**Target band gap within a set of crystals that contain hafnium**

The aim is to find which of 9 crystals that contain hafnium has a band gap of 4.299 eV, to within 0.200 eV. The band gap is calculated for one candidate at a time with r2SCAN+rVV10 in VASP 6.6.1. Each structure had already been relaxed with r2SCAN, and these calculations were performed on the resulting geometries.

Each candidate's mean atomic mass is known beforehand and is given in the table below.

```
candidate  structure  mean atomic mass (u)
Ba2HfTiO6     P4/mmm                  59.7
ZrHf2W2N5       Imm2                  88.6
HfSnPb2O6     P4/mmm                  80.8
HfSi3O8         Immm                  32.6
Sr2HfRuO6       I4/m                  55.1
Sr2HfSnO6       I4/m                  56.8
HfGeO4        P2_1/c                  52.5
CeHf3Si4          Pm                  98.5
HfSi            Cmmm                 103.3
```

For crystals that contain hafnium, previous results indicate that the band gap is mostly smaller where the mean atomic mass is higher, and the search makes use of this.

ZrHf2W2N5 is taken first, and its band gap is 0.000 eV. Since the result is below the target, HfSi3O8 is chosen next for its lower mean atomic mass of 32.6 u. Its result is 4.260 eV. That matches the target of 4.299 eV to within tolerance, so this crystal is the one sought, found after two runs.